At what biaxial strain in the (001) plane does the band gap of Ba2TiSnO6 (P4mm) reach 2.130 eV, to within 0.010 eV? This is answered with a series of PBE calculations in SIESTA. Runs are possible at -1, -0.5, 0, +0.5 and +1 % and at no other setting.

We start at +1 %, which gives 2.019 eV. With the first run at the limit of the range giving too low a value, the remaining settings all lie on one side of it. Of these, +0.5 % is taken next. The result is 2.074 eV.

A straight line through the last two runs reaches the target at about -0.01 %. The nearest available setting is 0 %, which gives 2.130 eV. As this falls within the tolerance, the search is complete after three runs.